The volume per atom of GaInN2 (P-4m2) should come to 13.871 Å³, within 0.010 Å³. I search over the strain along [100] under uniaxial stress, with PBE in VASP. The available settings are -2, -1, 0, +1 and +2 %, and nothing in between.

At 0 % the result is 13.812 Å³.
The value so far is too low. Since stretching a crystal usually gives it more volume, I moved to +1 %, which gave 13.876 Å³.
This is within tolerance: 13.876 Å³ at +1 %, after two runs.